## Finding a given maximum zone-centre phonon frequency without LO shift among crystals of space group P-4m2 that contain oxygen

The question is which of 13 crystals of space group P-4m2 that contain oxygen has a maximum zone-centre phonon frequency without LO shift of 666 cm⁻¹, within 20 cm⁻¹. The maximum zone-centre phonon frequency without LO shift is calculated with PET-OMat-S in UPET 0.3.1, one candidate at a time. Earlier calculations have already provided the bulk modulus of every candidate, summarised in the table that follows.

| candidate | bulk modulus (GPa) |
|---|---|
| Zn3CdO4 | 117.73 |
| Hf4TiSi2GeO16 | 208.34 |
| Zr2HfNbO8 | 166.40 |
| Hf3WO8 | 187.12 |
| Hf4Ti2SiGeO16 | 203.20 |
| ZrNbO4 | 163.05 |
| HfNbO4 | 159.76 |
| CdCo3O4 | 116.35 |
| CaCdO2 | 81.85 |
| BiVO4 | 197.87 |
| Ti3VO8 | 173.76 |
| MgZnO2 | 120.35 |
| ZrHf4TiSi2O16 | 195.94 |

The choice is guided by earlier results for crystals of space group P-4m2 that contain oxygen, in which the bulk modulus and the maximum zone-centre phonon frequency without LO shift mostly rise together.

The first candidate is ZrHf4TiSi2O16, with a calculated maximum zone-centre phonon frequency without LO shift of 983 cm⁻¹.

That is too high, so a crystal with a lower bulk modulus is chosen next: MgZnO2, whose bulk modulus is 120.35 GPa. It gives 592 cm⁻¹.

As the result is too low, the search moves to a higher bulk modulus and takes HfNbO4 (159.76 GPa), which comes out at 626 cm⁻¹.

Since the result lies below the target, the next candidate should have a higher bulk modulus. The crystal Zr2HfNbO8, with 166.40 GPa, gives 673 cm⁻¹.

The value is close enough to the target of 666 cm⁻¹, so the search ends with this crystal.